The question is which of 11 crystals of space group Cm has an effective hole mass of 0.081 mₑ, within 0.020 mₑ. I calculated the effective hole mass one candidate at a time with GLLB-SC in GPAW. Before these calculations, the geometries had already been relaxed with PBEsol. Earlier calculations give the minimum direct gap of each candidate, listed in the table below.

```
candidate   minimum direct gap (eV)
Cd2Sn2SeS3                    0.978
Al4Sb3As                      1.742
ZnCd3Se3S                     1.584
YSc2GaN4                      2.821
Si5SnC6                       2.194
MgCd2HgTe4                    1.497
HfSiC2                        1.877
Ge3Te2S                       0.794
Al3GaSb3As                    1.051
Al3GaAsP3                     2.786
GaAlN2                        4.656
```

Earlier results for crystals of space group Cm suggest that the effective hole mass is mostly larger when the minimum direct gap is larger. That guided my choice. I started with GaAlN2, which gives 0.660 mₑ. This is too high, so a crystal with a smaller minimum direct gap is next: YSc2GaN4, with 2.821 eV. It gives 0.625 mₑ. With the value too high, the next candidate is ZnCd3Se3S, with a smaller minimum direct gap (1.584 eV). It yields 0.330 mₑ. Since the value is too high, the next choice is Cd2Sn2SeS3, whose minimum direct gap is smaller at 0.978 eV. The result is 0.444 mₑ. That result for Cd2Sn2SeS3 goes against the trend, so the minimum direct gap alone doesn't decide it. I continued from this point. With the value too high, the next candidate is Ge3Te2S, with a smaller minimum direct gap (0.794 eV). It yields 0.075 mₑ. That matches 0.081 mₑ, so this is the crystal I was after, found in five runs.